Searching crystals that contain arsenic for a target elastic constant C44

In this example we search 14 crystals that contain arsenic for an elastic constant C44 of 36.7 GPa, allowing 1.0 GPa, and we calculate the elastic constant C44 of one candidate at a time with LDA in the unnamed code.

The table below gives the mean nearest-neighbour distance of every candidate, taken from earlier calculations.

```
candidate              mean nearest-neighbour distance (Å)
Al3BAs4 (P-43m)                                      2.240
Al2AsP (R3m)                                         2.375
BaBiAsO6 (P312)                                      1.963
GaAs (wurtzite)                                      2.423
CaBiAsO6 (P312)                                      1.927
GaNiAs (half-Heusler)                                2.429
AlGa4In3As8 (R3m)                                    2.460
Al2AsP (P3m1)                                        2.381
InAs (wurtzite)                                      2.607
In4As3P (P-43m)                                      2.567
PtGeAs (half-Heusler)                                2.598
Al3AsP2 (P3m1)                                       2.365
Ga2AsP (P3m1)                                        2.361
In4SbAs3 (P-43m)                                     2.643
```

Earlier results for crystals that contain arsenic show that those with a larger mean nearest-neighbour distance mostly have a lower elastic constant C44, and this guides our choice among the candidates.

The first candidate is BaBiAsO6, and the calculation gives an elastic constant C44 of 38.9 GPa.

Since the result is too high, Al3BAs4 comes next. Its mean nearest-neighbour distance of 2.240 Å is larger. The calculation gives 64.0 GPa.

The rule of thumb fails for Al3BAs4, whose result lies further from the target, and this reminds us that the mean nearest-neighbour distance is not the only influence. We carry on with the search. As the last result is too high, we pick InAs, whose mean nearest-neighbour distance of 2.607 Å is larger, and find 22.6 GPa.

By a linear estimate from the last two results, the target should lie at a mean nearest-neighbour distance of about 2.482 Å. The candidate left that comes nearest is AlGa4In3As8, with 2.460 Å, and its result is 30.9 GPa.

A linear estimate from the last two results places the target near a mean nearest-neighbour distance of 2.357 Å. Among those left, Ga2AsP comes closest with 2.361 Å, and the calculation gives 44.8 GPa.

A straight line through the last two results puts the target at a mean nearest-neighbour distance of about 2.419 Å. Of the crystals left, GaAs comes nearest, with 2.423 Å, and it gives 36.5 GPa.

The result lies close enough to the target of 36.7 GPa, and this crystal is therefore the one sought.